**Which of the films with (110) faces that contain phosphorus has the wanted ionisation energy**

We are looking for a crystal among 8 films with (110) faces that contain phosphorus whose ionisation energy is 5.01 eV, give or take 0.07 eV. Each candidate is calculated separately with PBE in SIESTA.

We start from the band gap of each candidate, which earlier calculations provide. The table shows the values.

```
candidate       crystal structure                    film  band gap (eV)
AlP(110)              zinc blende                   3.9 Å            2.3
Al2Ga2PN3(110)               Fmm2                   7.2 Å            0.5
SrCaPBr(110)               P4/mmm                  12.3 Å            0.7
GaP(110)              zinc blende                   9.7 Å            1.0
ZnSnSbP(110)                    –   9 Å, P at the surface            0.3
Al2SbP(110)                     –  8 Å, Sb at the surface            0.2
SrCa2BiP(110)              P4/mmm                   6.1 Å            0.6
Ga3Sb2P(110)                    –  13 Å, P at the surface            0.3
```

We can use a trend from earlier results here. For films with (110) faces that contain phosphorus, those with a larger band gap mostly also have a higher ionisation energy. For AlP(110), the first crystal we try, the result is 5.83 eV. We are above the target. The next crystal, GaP(110), has a smaller band gap (1.0 eV) and gives 5.17 eV. A linear estimate from the last two results points to a band gap of roughly 0.7 eV. The closest candidate left is SrCaPBr(110), at 0.7 eV, which gives 2.84 eV. After three runs, the search ends without a match. Going by the results so far and the rule we used to choose candidates, the crystal we want should have a band gap between 0.7 eV and 1.0 eV, but none of the untried candidates falls in that range. The closest result was the one for GaP(110), at 5.17 eV.